To find at which biaxial strain in the (0001) plane the density of SiGe2Sn (R-3m) comes to 4.718 g/cm³, within 0.007 g/cm³, we ran calculations with MACE-MPA-0 in MACE. Runs are possible at 0, +0.75, +1.5 and +2.25 % and at no other setting.

The first run, at 0 %, gives 4.815 g/cm³.

So far the result is too high. It is known that stretching a crystal usually lowers its density, and this points to +0.75 % as the next setting. That run gives 4.768 g/cm³.

From the last two runs, a linear estimate places the target near +1.55 %. The run at +1.5 %, the nearest available setting, gives 4.719 g/cm³.

That is within the accepted range of the target, so the search finishes here.